Biaxial strain in the (001) plane and the minimum direct gap of GaP (zinc blende)

The task is to find the biaxial strain in the (001) plane that brings the minimum direct gap of GaP (zinc blende) to 1.72 eV. A deviation of up to 0.02 eV is accepted. We use LDA in FLEUR MaX-R8.1. All structures were first relaxed with PBEsol. The calculations here used those structures. Only the settings -2.4, -1.2, 0, +1.2 and +2.4 % are available for runs.

A first run at 0 % gives 1.67 eV. This lies below the target. To learn which way to go, a second run follows at −1.2 %. It yields 1.73 eV.

The value falls within the tolerance. The search took two runs in all. Interpolation between the runs puts an exact value of 1.72 eV near −1.00 %.